Finding the biaxial strain in the (001) plane that gives WMoO6 (P4mm) a desired in-plane stress

The question here is at which biaxial strain in the (001) plane the in-plane stress of WMoO6 (P4mm) reaches 3.56 GPa, within 0.70 GPa. Calculations with PBE in VASP are used to answer it. Calculations are available only at the following settings: -2, -1, +1 and +2 %.

At -2 %, the first run gives -6.66 GPa. The value so far is too low. Since more stretching needs more tensile stress, the next setting to try is -1 %, which gives -3.64 GPa. Drawing a straight line through the two most recent results, the target lies at roughly +1.4 %. At the nearest setting, +1 %, the result is 3.88 GPa. That is close enough to the target of 3.56 GPa, and the search stops.